# Finding a crystal with a target density among crystals that contain aluminium

To find which of 10 crystals that contain aluminium has a density of 7.40 g/cm³, within 0.20 g/cm³, we run PBEsol calculations in SIESTA 5.4.2 on one candidate at a time.

We already have the mean atomic mass for all of them, as listed below.

| candidate | mean atomic mass (u) |
|---|---|
| Al5CoNi4 (P4/mmm) | 43 |
| LiHf2AlO6 (P4/mmm) | 49 |
| Ba2TaAlO6 (P4/mmm) | 58 |
| ScAl3N4 (P-43m) | 23 |
| Al3InAs3P (Pmm2) | 56 |
| Al4CO4 (Cmc2_1) | 20 |
| Sr4Li4Al3Sn (P3m1) | 48 |
| AlSb (zinc blende) | 74 |
| Al2Ru (I4/mmm) | 52 |
| TiAl2WSn2 (Cc) | 87 |

For crystals that contain aluminium, earlier results suggest that the density is mostly higher when the mean atomic mass is higher. We let this guide the search. The first candidate is Al3InAs3P, with a density of 3.95 g/cm³. Too low. We pick a crystal with a higher mean atomic mass, TiAl2WSn2 (87 u), and get 7.30 g/cm³. This crystal meets the target within the tolerance, and the search ends after two runs.